### Target density within crystals that contain copper

Which of 13 crystals that contain copper has a density of 5.807 g/cm³, within 0.090 g/cm³? The density is calculated with MACE-MPA-0+D3(BJ) in MACE, one candidate at a time.

The candidates and their known mean atomic masses:

| candidate | mean atomic mass (u) |
|---|---|
| CuInS2 (I-42d) | 61 |
| CdCu2GeS4 (Pmn2_1) | 55 |
| BaCu2O2 (I4_1/amd) | 59 |
| In2CuAgS4 (P-4m2) | 66 |
| VCu3SeS3 (R3m) | 52 |
| InCuSe2 (I-42d) | 84 |
| AlInCu2O4 (P-3m1) | 42 |
| Cu8Se3O (F-43m) | 63 |
| AlCuS2 (R-3m) | 39 |
| CuI (wurtzite) | 95 |
| ScAlCu2O4 (C2/m) | 33 |
| CuPH2O2 (C2/m) | 21 |
| CuPbF6 (P-1) | 48 |

Guide for crystals that contain copper, from earlier results: a higher mean atomic mass mostly comes with a higher density.

For In2CuAgS4, the first candidate, the result is 4.845 g/cm³. Too low, so next is InCuSe2, with its higher mean atomic mass (84 u). It comes out at 5.722 g/cm³. With this result the search is complete: this crystal meets 5.807 g/cm³.